## Finding the pressure that gives H2C6S2I2O (P-1) a chosen maximum zone-centre phonon frequency without LO shift

At which pressure does the maximum zone-centre phonon frequency without LO shift of H2C6S2I2O (P-1) reach 3233.51 cm⁻¹, within 3.00 cm⁻¹? This section answers the question with r2SCAN+rVV10 calculations in the unnamed code. Keep in mind that the settings are fixed in advance. Only 0, 2, 4 and 8 GPa can be used.

The first run, at 0 GPa, gives 3215.58 cm⁻¹.
The first run was made at an extreme setting, and the result was below the target. This leaves settings on one side only. We therefore try 2 GPa next and obtain 3232.30 cm⁻¹.
With this result close enough to 3233.51 cm⁻¹, the search ends after two runs.